At what biaxial strain in the (001) plane does Ge2BiSbTe5 (Cm) arrive at a mean nearest-neighbour distance of 2.807 Å, give or take 0.001 Å? The search below answers this with r2SCAN calculations in VASP. Because runs can only be performed at -2.25, -1.5, -0.75 and 0 %, the question comes down to choosing among these settings.

To begin with, a run at 0 % gives 2.818 Å. It is known that stretching a crystal usually moves its atoms apart. Since the value found so far is too high, the search shifts accordingly to -1.5 %, where the result is 2.807 Å. The result sits close enough to the target to count as a hit, and the search finishes after two runs.